# Finding the biaxial strain in the (001) plane that gives TaNbAl2O8 (Cm) a target volume per atom

This search asks at which biaxial strain in the (001) plane the volume per atom of TaNbAl2O8 (Cm) reaches 11.98 Å³, within 0.03 Å³. WC calculations in SIESTA answer it. The data set contains runs at -1.5, -0.75, 0, +0.75 and +1.5 % only.

Starting at −0.75 %, the calculation gives 11.73 Å³. The value so far is too low. Since stretching a crystal usually gives it more volume, the search moves to 0 %, which gives 11.86 Å³.

A straight line through the last two runs reaches the target at about +0.69 %. The nearest available setting is +0.75 %, which gives 11.99 Å³. The target, 11.98 Å³, is reached within the tolerance, and the search stops.